This search looks among 13 crystals of space group P3m1 for a formation energy of −1.4647 eV/atom, within 0.0600 eV/atom, calculating one candidate at a time with LDA in VASP.

Earlier calculations give the volume per atom for each candidate, as listed below.

| candidate | volume per atom (Å³) |
|---|---|
| Ni4Cu5Sn3 | 12.74 |
| GaB2SbN2 | 11.46 |
| MgTiN2 | 10.55 |
| TaCrWP3 | 13.73 |
| Zn2CuO3 | 11.19 |
| MgCd3Te2Se2 | 29.96 |
| ZnCdSeS | 22.86 |
| TaWMo3As5 | 15.87 |
| WMoTe2Se2 | 21.80 |
| Al2GaN3 | 10.54 |
| ZrHfMoN3 | 10.77 |
| TiSn2Se3S3 | 21.90 |
| HfTiTaN3 | 10.21 |

Earlier results for crystals of space group P3m1 show that those with a larger volume per atom mostly have a higher formation energy, and this guides the choice.

1. The first candidate is ZnCdSeS, with a formation energy of −0.6729 eV/atom.
2. Since the result is too high, TaCrWP3 is chosen for its smaller volume per atom (13.73 Å³). It gives −0.6926 eV/atom.
3. Al2GaN3 follows, as its volume per atom of 10.54 Å³ is smaller and the last result was too high. The result is −1.4276 eV/atom.

Here the result falls within the tolerance, identifying this crystal as the one looked for.